### Searching crystals that contain gold for a crystal with a target shear modulus

Goal: a shear modulus of 13.1 GPa (tolerance 1.0 GPa) among 9 crystals that contain gold. Method: MACE-MPA-0+D3(BJ) in MACE 0.3.16, one candidate per run. The table below gives the mean nearest-neighbour distance of each candidate, taken from earlier calculations.

| candidate | mean nearest-neighbour distance (Å) |
|---|---|
| In2CuAuO4 (C2/m) | 2.012 |
| CsLaAu4O8 (I-4) | 2.119 |
| LiAuO (I4/mmm) | 1.995 |
| Au2HgSiTe4 (I-42m) | 2.632 |
| LaAlAu2O4 (C2/m) | 2.022 |
| Li7Au2N3 (R-3m) | 2.019 |
| AlGaAu2O4 (R-3m) | 2.007 |
| Rb3AuO2 (R-3c) | 2.461 |
| NaLaAu4O8 (I-4) | 2.100 |

For crystals that contain gold, earlier results show that a larger mean nearest-neighbour distance mostly goes with a lower shear modulus, and I choose the next candidate on that basis. I started with Au2HgSiTe4 and obtained 8.7 GPa. Since the value falls short of the target, I took Rb3AuO2, whose mean nearest-neighbour distance is smaller at 2.461 Å. The result was 9.6 GPa. To bring the value up, I picked CsLaAu4O8, with a smaller mean nearest-neighbour distance (2.119 Å), and got 33.3 GPa. I stopped after three runs without finding the crystal. Given the search rule and my results, its mean nearest-neighbour distance should lie between 2.119 Å and 2.461 Å, and every untried candidate falls outside that range. The best I reached was 9.6 GPa for Rb3AuO2.